A target mean nearest-neighbour distance of 2.311 Å for ZnS (R3m), within 0.001 Å, is approached by varying the strain along [0001] under uniaxial stress, with each run computed using PBEsol in VASP 6.6.1. The search was confined to the discrete settings -1.5, -0.75, 0, +0.75 and +1.5 %.

At 0 %, a value of 2.320 Å is obtained. The value obtained so far was too high. Since stretching a crystal usually moves its atoms apart, the search was moved to -1.5 %, where 2.311 Å was obtained. With 2.311 Å at -1.5 %, the target is reached. In total, two runs were required.